## A target substitution energy among lead-doped crystals

Using PBEsol in the unnamed code, candidates from 8 lead-doped crystals are calculated one after the other until one has a substitution energy within 0.100 eV of 8.453 eV.

Earlier calculations already give the distance to the site's neighbours of every candidate, listed below.

```
candidate   crystal structure                                                                 defect  mean distance to neighbours (Å)
Lu3GaO6                   R-3                                             Pb-doped, cell of 40 atoms                             2.27
Sr2NbAlO6               Fm-3m                                             Pb-doped, cell of 40 atoms                             2.18
Cu2Sb                  P4/nmm                                             Pb-doped, cell of 24 atoms                             2.81
CuInS2                  P-4m2                                             Pb-doped, cell of 32 atoms                             2.70
SrYCuSe3                 Cmcm                                             Pb-doped, cell of 36 atoms                             2.84
AlGaIn2Sb4               P3m1   Pb-doped, −2.4% biaxial strain in the (0001) plane, cell of 32 atoms                             2.90
ThGa2                  P6/mmm  Pb-doped, −0.75% biaxial strain in the (0001) plane, cell of 24 atoms                             2.58
Al2GaCo3               P4/mmm                                             Pb-doped, cell of 24 atoms                             2.56
```

Within lead-doped crystals, earlier results mostly pair a larger distance to the site's neighbours with a lower substitution energy. The selection follows this.

Starting with Pb-doped Cu2Sb, the result is 0.467 eV. Since this falls short, a candidate with a smaller distance to the site's neighbours is chosen: Pb-doped Sr2NbAlO6 (2.18 Å), which returns 8.505 eV. That matches the target within tolerance, and the search ends with this crystal.